The aim here is to find the pressure that gives LaMgScO4 (I4mm) a lattice parameter a of 3.7582 Å, within 0.0070 Å. All runs use MACE-MPA-0+D3(BJ), in MACE. The available runs are limited to 0, 2, 4 and 8 GPa.

The first setting is 0 GPa. It gives 3.8170 Å. The result so far is too high. Since pressure usually shortens the lattice parameters, the next setting is 4 GPa. It gives 3.7766 Å.

The value moved toward the target but did not reach it. So the next run is at 8 GPa, further along. It gives 3.7412 Å. No setting meets the target of 3.7582 Å. It lies between the results for 4 GPa and 8 GPa, which are neighbours. Both miss the tolerance. The nearest result is 3.7412 Å, from 8 GPa. Linear interpolation puts the target at about 6.1 GPa.